The question is which share of C replaced by Ge brings the volume per atom of Sn3C5 (P-43m) to 27.57 Å³, within 0.70 Å³. It is answered with PET-MAD-S 1.6 in UPET 0.3.1. Values are available at 0, 40, 60, 80 and 100 %. Other settings have no entries.

The search begins at 80 %, with a result of 23.63 Å³. This is below the target, and the direction is not yet known. The next run is at 40 % and gives 18.50 Å³.

Going the other way, the next run is at 100 %. It gives 27.50 Å³. The result is within the tolerance, so no further run is needed.